Using r2SCAN+D3(BJ) in VASP 6.6.1, we calculate the substitution energy of 12 bismuth-doped crystals one at a time until one lies within 0.20 eV of 1.95 eV.

Earlier calculations give the change in volume per atom for every candidate. These values are collected in the following table.

```json
[
  {"candidate": "ZrHfS4", "crystal structure": "P2/m", "defect": "Bi-doped, cell of 24 atoms", "change in volume (%)": 1.143},
  {"candidate": "ZrHfTeSe3", "crystal structure": "P3m1", "defect": "Bi-doped, cell of 24 atoms", "change in volume (%)": -0.383},
  {"candidate": "Zr2HfS6", "crystal structure": "P-3m1", "defect": "Bi-doped, cell of 36 atoms", "change in volume (%)": 1.617},
  {"candidate": "MoSeS", "crystal structure": "P-6m2", "defect": "Bi-doped, cell of 24 atoms", "change in volume (%)": 5.296},
  {"candidate": "NbMo3S8", "crystal structure": "Pmm2", "defect": "Bi-doped, cell of 24 atoms", "change in volume (%)": 5.562},
  {"candidate": "TaWSeS3", "crystal structure": "P3m1", "defect": "Bi-doped, cell of 36 atoms", "change in volume (%)": 0.928},
  {"candidate": "MoSnS4", "crystal structure": "P-6m2", "defect": "Bi-doped, cell of 24 atoms", "change in volume (%)": 1.351},
  {"candidate": "PtSnSe3S", "crystal structure": "P3m1", "defect": "Bi-doped, cell of 24 atoms", "change in volume (%)": 0.180},
  {"candidate": "Ti2SnS6", "crystal structure": "P-31m", "defect": "Bi-doped, cell of 27 atoms", "change in volume (%)": 3.834},
  {"candidate": "SnO", "crystal structure": "P4/nmm", "defect": "Bi-doped, cell of 32 atoms", "change in volume (%)": -1.663},
  {"candidate": "NbMoSe4", "crystal structure": "P-6m2", "defect": "Bi-doped, cell of 24 atoms", "change in volume (%)": 5.336},
  {"candidate": "Ga3InSe4", "crystal structure": "P3m1", "defect": "Bi-doped, cell of 32 atoms", "change in volume (%)": 1.113}
]
```

Among bismuth-doped crystals, a larger change in volume per atom has mostly gone with a higher substitution energy in earlier results. The search uses this to choose candidates.

1. Starting with Bi-doped TaWSeS3, we get 2.52 eV.
2. Since the value is above the target, the next choice is Bi-doped ZrHfTeSe3, whose change in volume per atom is smaller at -0.383 %. The result is 1.73 eV.
3. The last two results, joined by a straight line, point to a change in volume per atom near -0.018 %. Running Bi-doped PtSnSe3S, whose change in volume per atom of 0.180 % is the nearest among those left, gives 1.86 eV.

The result matches the target of 1.95 eV, so this is the crystal sought. The search ends after three runs.